**Finding the biaxial strain in the (100) plane that gives ZrO2 (Pca2_1) the wanted band gap**

For ZrO2 (Pca2_1), the band gap is to be brought to 3.67 eV, within 0.01 eV, by varying the biaxial strain in the (100) plane. Calculations with PBE in VASP supply the values. Only the settings 0, +1, +2 and +3 % can be computed.

The search begins at 0 %, which gives 3.84 eV.
A value too high at the extreme setting leaves settings on one side only. Of these, +2 % comes next. Its result is 3.67 eV.
With the target at 3.67 eV, the result falls within the tolerance. The search therefore stops.